**Which of the crystals of space group R-3c has the wanted maximum zone-centre phonon frequency without LO shift?**

Here the question was which of 12 crystals of space group R-3c reaches a maximum zone-centre phonon frequency without LO shift of 576.7 cm⁻¹, to within 8.0 cm⁻¹. The candidates were done one after another with SevenNet-0 in SevenNet 0.13.0.

What we did know from the start is the mean atomic mass of each crystal:

```
candidate  mean atomic mass (u)
NiAu2Sn3                  134.8
Ga2O3                      37.5
In2O3                      55.5
Rb3CuO2                    58.7
YBO3                       29.5
AlInO3                     38.0
Y2O3                       45.2
LiBiO3                     52.8
LuCrO3                     55.0
KBiO3                      59.2
Ca4HfO6                    39.5
Tl2O3                      91.4
```

The choice is guided by earlier results for crystals of space group R-3c: in those, a higher mean atomic mass mostly came with a lower maximum zone-centre phonon frequency without LO shift. The first candidate is YBO3, and its maximum zone-centre phonon frequency without LO shift comes out at 801.1 cm⁻¹. The result is above the target. I therefore moved to a crystal with a higher mean atomic mass, namely KBiO3 (59.2 u), which gives 553.2 cm⁻¹. From a linear estimate based on the last two results, a mean atomic mass of about 56.4 u is needed. Among the remaining crystals In2O3, at 55.5 u, is nearest to that. It gives 547.5 cm⁻¹. The rule of thumb did not hold for In2O3, whose value moved away from the target. The mean atomic mass is only part of the picture, and the search goes on. Since the value falls short, the next candidate is LiBiO3, whose mean atomic mass of 52.8 u is lower. The result is 573.3 cm⁻¹. This is close enough to the target of 576.7 cm⁻¹, so the search ends here, after four runs.